**A wanted mean nearest-neighbour distance sought among crystals that contain indium**

The search concerns 9 crystals that contain indium, of which one with a mean nearest-neighbour distance of 2.464 Å (within 0.030 Å) is wanted. Each mean nearest-neighbour distance is calculated separately with LDA in GPAW 26.7.0. The mean atomic mass of each candidate is already known and is listed below.

```
candidate      structure  mean atomic mass (u)
ScGa2In3N6          C2/m                 51.08
LiInAuSn           F-43m                109.36
Sc3InB             Pm-3m                 52.10
In2O3               R-3c                 55.53
AlGa2InSb4          P3m1                 96.04
In4As3P            P-43m                 89.38
LaIn3         Cu3Au type                120.84
Ga2In2SbAs2P        Pmm2                 83.96
InAlN2              P3m1                 42.45
```

Earlier results for crystals that contain indium show that a higher mean atomic mass mostly goes with a larger mean nearest-neighbour distance. This is used to guide the choice.

LaIn3 is calculated first and yields 3.285 Å. Since the target has been exceeded, In2O3 is chosen for its lower mean atomic mass of 55.53 u, and it gives 2.106 Å. A mean atomic mass of about 75.36 u is estimated for the target by a straight line through the last two points. Ga2In2SbAs2P, with 83.96 u, comes nearest and yields 2.483 Å. The target is met by this crystal, so no further candidates are examined.